Among 11 crystals that contain platinum, the aim is to find a crystal with a maximum lasting d-shell moment of 1.054 μB, within 0.100 μB. The calculations use PBEsol+DMFT in w2dynamics 1.1.5 on the bands of Quantum ESPRESSO 7.5 and treat one candidate at a time. The calculations start from structures that had been relaxed beforehand with PBEsol. The DMFT results are for the paramagnetic state at 600 K.

For each candidate, the maximum instantaneous d-shell moment is already known from earlier calculations and is given below.

```
candidate   structure  max. instantaneous moment of a d shell (μB)
Co3Ni2Pt     I4_1/amd                                          1.7
MnCo5Pt2       I4/mmm                                          3.5
NiPt           P4/mmm                                          1.1
FePt3          P4/mmm                                          3.0
CoPt7           Fm-3m                                          2.0
MnPt7            Cmmm                                          4.0
Ni2PtRu3         Pmma                                          1.6
Co3Ni4Pt         P2/m                                          1.7
FeCo2Pt        P4/mmm                                          2.6
CrPt3      Cu3Au type                                          3.6
Cr2Pd5Pt       I4/mmm                                          4.1
```

Since earlier results for crystals that contain platinum show a larger maximum instantaneous d-shell moment mostly going with a larger maximum lasting d-shell moment, the maximum instantaneous d-shell moment is used to guide the choice.

The first candidate is Ni2PtRu3, and its maximum lasting d-shell moment comes out as 0.260 μB. This is too low, so a crystal with a larger maximum instantaneous d-shell moment is next: CoPt7, whose maximum instantaneous d-shell moment is 2.0 μB. It gives 1.899 μB. The result lies above the target. The next candidate therefore has a smaller maximum instantaneous d-shell moment: Co3Ni2Pt, at 1.7 μB, which gives 1.126 μB. With this, the search has found the crystal it was looking for after three runs.